# Finding the biaxial strain in the (110) plane that gives CaCoNiAs2 (I-4m2) a target in-plane stress

The goal is the biaxial strain in the (110) plane that brings the in-plane stress of CaCoNiAs2 (I-4m2) to -0.9 GPa, within 0.2 GPa. We calculate with PBEsol in VASP. For this question, the data set offers runs at -2, -1, +1 and +2 % and nowhere else.

The first run, at +2 %, gives 1.9 GPa. So far the result is too high. Because more stretching needs more tensile stress, the next run uses +1 % and obtains 0.9 GPa. A linear estimate from the last two runs puts the target near -0.8 %. We run at -1 %, the closest setting available, and obtain -0.9 GPa. This value falls within the tolerance of the target, so the search ends here after three runs.